# Selecting a crystal from the crystals that contain aluminium by its band gap

To find a crystal among 11 crystals that contain aluminium with a band gap of 1.4 eV (within 0.1 eV), candidates were calculated one after another at the revPBE level using ABINIT 10.8.3. Prior to these calculations, all structures were relaxed with PBEsol. Each candidate's mean atomic mass, known in advance, is listed below.

| candidate | mean atomic mass (u) |
|---|---|
| Al2GaInN4 (P3m1) | 36.8 |
| InAlN2 (P3m1) | 42.5 |
| AlC2N (Pmm2) | 16.3 |
| Sc2Al3Ga3N8 (Pm) | 30.8 |
| ScAlInN3 (P3m1) | 38.1 |
| TiNbAlC (P-3m1) | 44.9 |
| Al3Mo (I4/mmm) | 44.2 |
| Al8Sb4AsP3 (R3m) | 54.4 |
| Zr4Al2CN (P-3m1) | 55.6 |
| MgAl2S4 (spinel) | 29.5 |
| AlInO2 (R-3m) | 43.4 |

Among crystals that contain aluminium, a higher mean atomic mass has mostly gone with a smaller band gap in earlier results, and the choice of candidates is guided by this.

We began with Zr4Al2CN, whose band gap comes out as 0.0 eV. Being too low, this led us to a candidate with a lower mean atomic mass, namely InAlN2 (42.5 u), for which the calculation gives 1.1 eV. On a linear estimate, the target should be met at a mean atomic mass near 38.9 u. ScAlInN3, with a mean atomic mass of 38.1 u, is the nearest of the remaining crystals and gives 1.2 eV. A linear estimate from the last two results places the target near a mean atomic mass of 29.3 u. The closest remaining candidate is MgAl2S4, with 29.5 u. It gives 2.6 eV. On a linear estimate from the two most recent results, the target corresponds to a mean atomic mass near 36.9 u. The closest remaining candidate is Al2GaInN4, at 36.8 u. Its result is 1.4 eV. With this result, the search has found the crystal it was looking for, after five runs.